The question was which of 8 crystals of space group Pa-3 that contain oxygen has a density of 4.1 g/cm³, within 0.1 g/cm³. We calculated the density for one candidate at a time with SevenNet-l3i5 in SevenNet. The candidates and their already known mean atomic masses were as follows.

```
candidate  mean atomic mass (u)
MgN2O6                     16.5
SnS2O6                     31.0
ZnO2                       32.5
AlHO2                      15.0
TaO2                       71.0
ZnN2O6                     21.0
SnTe2O6                    52.2
SnSe2O6                    41.4
```

Earlier results for crystals of space group Pa-3 that contain oxygen showed that those with a higher mean atomic mass mostly have a higher density. This guided the choice of candidates. For ZnN2O6, the first candidate, the result was 2.8 g/cm³. This was too low, so a crystal with a higher mean atomic mass came next: SnS2O6, whose mean atomic mass is 31.0 u. It gave 3.3 g/cm³. A linear estimate gave about 47.0 u for the mean atomic mass. The closest candidate left was SnTe2O6, with 52.2 u, and it came out at 4.8 g/cm³. Following a straight line through the last two points, we aimed for a mean atomic mass of about 42.3 u. The nearest remaining crystal, SnSe2O6 at 41.4 u, gave 4.1 g/cm³. It was within the tolerance, so this crystal was the one sought and the search stopped.